This search goes through 12 crystals of space group Pm until one reaches a volume per atom of 13.05 Å³ within 0.30 Å³. Calculations use r2SCAN in the unnamed code, one candidate at a time. Known values of the mean atomic mass for the candidates:

| candidate | mean atomic mass (u) |
|---|---|
| Ba2ZnCdSe2O2 | 80.30 |
| In2AgAu5O4 | 115.53 |
| Co2NiPtSi4 | 60.50 |
| CoNiCuGe2 | 65.29 |
| MgMnCu4Si2S8 | 40.38 |
| ZrSi2Ge3N8 | 34.10 |
| Ge3Sn3N8 | 49.01 |
| Mg2SiSnN4 | 31.43 |
| In2CuAgPd4 | 103.34 |
| ZrHf3Si2C2 | 88.36 |
| Ti3CoNi4Si4 | 45.80 |
| Y2Sc3InN6 | 42.63 |

In earlier results for crystals of space group Pm, the volume per atom is mostly larger where the mean atomic mass is higher. The search relies on this within these crystals.

1. For Ba2ZnCdSe2O2, the first candidate, the calculated volume per atom is 23.58 Å³.
2. Since the value is too high, we choose Mg2SiSnN4, whose mean atomic mass is lower at 31.43 u. The result is 12.35 Å³.
3. The last two results, on a straight line, reach the target at a mean atomic mass of about 34.48 u. We take ZrSi2Ge3N8 (34.10 u), the nearest remaining, and get 12.43 Å³.
4. Below the target, so the search turns to a higher mean atomic mass. MgMnCu4Si2S8, at 40.38 u, yields 18.51 Å³.

No untried candidate has a mean atomic mass between 34.10 u and 40.38 u, which is where the results and the search rule place the wanted crystal. The search therefore stops after four runs. Of all results, the one for ZrSi2Ge3N8 came closest, at 12.43 Å³.